At which biaxial strain in the (001) plane does the volume per atom of Ta2NbVO10 (Pm) come to 13.389 Å³, within 0.020 Å³? This is determined here by calculations with PBE, carried out in VASP. Only the settings -2.4, -1.6, -0.8 and 0 % were available for the runs.

The first run, at 0 %, gives 13.770 Å³. At this point the result is too high. It is known that stretching a crystal usually gives it more volume. This points the search toward -0.8 %, where the value is 13.644 Å³.

A linear estimate from the last two results places the target near -2.42 %, so the next run is at -2.4 %, the closest available setting. It yields 13.394 Å³. This is within the tolerance of the target, so the search ends here.